At which share of S replaced by Se does the maximum zone-centre vibration frequency of Cu2HgSiS4 (I-42m) reach 488 cm⁻¹, within 5 cm⁻¹? We answer this with PBEsol calculations in the unnamed code. We can run the calculation at 0, 25, 50, 75 and 100 %, but not at any other setting.

The search begins at 0 %, which gives 499 cm⁻¹.

Run one was made at the edge of the available settings. Its value was too high, which leaves settings on one side only. Setting 25 % comes next and gives 487 cm⁻¹.

With this, the target is met and the search is complete.